### Looking for the right elastic constant C11 among crystals of space group P6_3/mmc that contain silicon

Which of these 9 crystals of space group P6_3/mmc that contain silicon has an elastic constant C11 of 78.57 GPa, within 9.00 GPa? We find out by calculating elastic constant C11 for one candidate after another with PBEsol in the unnamed plane-wave code.

Let's start from what we have: the volume per atom of every candidate, known from earlier calculations.

```json
[
  {"candidate": "NaCuSi", "volume per atom (Å³)": 19.5},
  {"candidate": "Ta4SiC3", "volume per atom (Å³)": 12.2},
  {"candidate": "LaZnSi", "volume per atom (Å³)": 21.7},
  {"candidate": "HfTiSi", "volume per atom (Å³)": 16.2},
  {"candidate": "Si", "volume per atom (Å³)": 20.0},
  {"candidate": "Al3SiC2", "volume per atom (Å³)": 11.7},
  {"candidate": "Ti2SiN", "volume per atom (Å³)": 12.0},
  {"candidate": "Mo3SiC2", "volume per atom (Å³)": 11.8},
  {"candidate": "MnAl2Si", "volume per atom (Å³)": 13.5}
]
```

For crystals of space group P6_3/mmc that contain silicon, a larger volume per atom has mostly gone with a lower elastic constant C11 in earlier results, so that's a useful guide here. First up is Ti2SiN: 313.81 GPa. Since the result is above the target, we pick NaCuSi with its larger volume per atom of 19.5 Å³. That gives 80.71 GPa. This one meets the target of 78.57 GPa within the tolerance, which makes it the crystal we were after.